The band gap of films that contain gallium and a search for a target value

The task is to find, among 12 films that contain gallium, a crystal with a band gap of 1.0 eV. The tolerance is 0.1 eV. The calculations use PBEsol in VASP 6.6.1, one candidate at a time.

The mean nearest-neighbour distance of every candidate is known from earlier calculations. It is shown below.

```
candidate,crystal structure,film,mean nearest-neighbour distance (Å)
GaAlN2(11-20),P3m1,4.7 Å,1.8425
Sc3Ga2N5(001),C2/m,19.7 Å,2.0663
AlGa5P6(010),Cm,5.8 Å,2.3350
GaIn3P4(010),Cm,10.2 Å,2.4362
Ga2InSb3(100),I-4m2,4.4 Å,2.6457
Al3Ga3Sb2As3P(010),Cm,18.4 Å,2.4467
LiGaO2(010),Pna2_1,9.6 Å,1.8390
MnGaFeBi(100),Pmn2_1,6.2 Å,2.5317
ScAl2Ga3N6(10-10),P31m,14.5 Å,1.8949
AlGaAsP(11-20),P3m1,7.9 Å,2.3627
ScGaO3(100),C2/m,12.5 Å,1.8844
AlGa2As2N(100),I-4m2,7.5 Å,2.1834
```

For films that contain gallium, earlier results link mean nearest-neighbour distance and band gap. When the mean nearest-neighbour distance is larger, the band gap is mostly smaller. This guides the search.

First, AlGa5P6(010) is calculated. Its band gap is 0.3 eV. The value lies below the target. So the next candidate should have a smaller mean nearest-neighbour distance. We take AlGa2As2N(100), whose mean nearest-neighbour distance is 2.1834 Å. The result is 0.0 eV. The result for AlGa2As2N(100) is further from the target than before. This runs against the rule of thumb. Other factors besides the mean nearest-neighbour distance play a part. The search continues. Since the result is too low, the next candidate has a smaller mean nearest-neighbour distance. It is ScAl2Ga3N6(10-10), whose mean nearest-neighbour distance is 1.8949 Å. The calculation gives 2.3 eV. By a straight line through the last two results, the target lies near a mean nearest-neighbour distance of 2.0580 Å. We take Sc3Ga2N5(001), whose mean nearest-neighbour distance of 2.0663 Å is closest among those left. It gives 1.0 eV. This value is close enough to 1.0 eV. The search is complete after four runs.